The aim was to find the thickness of a film with (100) faces at which the ionisation energy of GaInP2 (Pmn2_1) reached 5.525 eV, within 0.010 eV. Each run was a PBEsol calculation in VASP 6.6.1. No runs were possible at settings other than 4, 6, 8 and 10 Å.

At 8 Å, the first result was 5.311 eV. The value was below the target. With only one run the direction was unknown, so a second run followed at 6 Å, giving 5.359 eV.

The last step went the right way but not far enough, so the next run was at 4 Å, further on. It gave 5.520 eV. That value was close enough to 5.525 eV, and the search stopped there, having taken three runs.